At which biaxial strain in the (001) plane does the mean nearest-neighbour distance of GaBAs2 (P-4m2) reach 2.25 Å, within 0.01 Å? We answered this with calculations using r2SCAN in GPAW. The available runs are restricted to -2.4, -1.2, 0, +1.2 and +2.4 %, and intermediate settings were not computed.

The search began at 0 %, where the value is 2.22 Å. Given that stretching a crystal usually moves its atoms apart, a value that is too low points toward +1.2 %, and the run there gave 2.23 Å. The last two runs, joined by a straight line, suggest roughly +3.6 %, and the nearest setting we could use, +2.4 %, yields 2.25 Å. That is close enough to the target, 2.25 Å, and the search stops here after three runs.